The target is an effective electron mass of 0.276 mₑ for Ge3Sn3N8 (Imm2), to within 0.004 mₑ. The setting varied is share of Ge replaced by Si, and each run uses PBEsol in CP2K. All structures were first relaxed with HSE06. The data cover the settings 0, 33.3, 66.7 and 100 % and no others.

The search begins at 100 %, with a result of 0.283 mₑ. Too high a value at the very first setting, which lies at one end of the range, leaves settings on one side only. Of these, 33.3 % is tried next and gives 0.164 mₑ. Between 33.3 % and 100 % the target must be crossed. At 66.7 %, in that interval, the result is 0.274 mₑ. With that, the result lies within the tolerance, and the search stops after three runs.